Searching crystals that contain magnesium for a target volume per atom

We search 13 crystals that contain magnesium for a volume per atom of 10.706 Å³, with a tolerance of 0.500 Å³, calculating one candidate at a time with PBE in VASP. For every candidate, the mean atomic mass is already known and is given in the following table.

| candidate | mean atomic mass (u) |
|---|---|
| Mg2Cd4SeS5 (P3m1) | 61.46 |
| MgSc4ZnO8 (F-43m) | 28.39 |
| MgZnSiGeO6 (R3) | 28.64 |
| K4Mg2Ni6Au (R-3m) | 58.01 |
| Mg6ZnCdSe8 (C2/m) | 59.71 |
| Mg4MnPt (C222) | 57.87 |
| MgSi2 (CdI2 type) | 26.82 |
| MgWH2O5 (P-1) | 32.24 |
| KMgZn3AsO3 (Amm2) | 42.50 |
| MgCr4Se8 (R3m) | 66.47 |
| MgSc2C2 (P-3m1) | 27.65 |
| Mg2Zn3CdO6 (Cm) | 37.76 |
| Mg2Zn2H5F3 (Cm) | 20.12 |

For crystals that contain magnesium, previous calculations suggest that the mean atomic mass and the volume per atom tend to rise together. We choose the next candidate on that basis.

The first candidate is MgSc2C2, whose volume per atom comes out at 13.519 Å³. The result is above the target, so we move to a crystal with a lower mean atomic mass. We choose Mg2Zn2H5F3 (20.12 u), which gives 10.387 Å³. That matches the target of 10.706 Å³ within the tolerance, and the search is complete after two runs.